# Strain along [111] under uniaxial stress as a means of setting the density of BP (zinc blende)

This study identifies, by calculation, the strain along [111] under uniaxial stress required for the density of BP (zinc blende) to equal 3.031 g/cm³ within 0.005 g/cm³. All runs use PET-OMat-S as implemented in UPET. No settings other than -4.5, -3, -1.5 and 0 % were included in the calculations.

At 0 %, the first run returns 2.955 g/cm³. The present value is too low. Because stretching a crystal usually lowers its density, the appropriate next setting is -3 %, and this yields 3.028 g/cm³. The target is reproduced within the tolerance, and the search terminates at this point.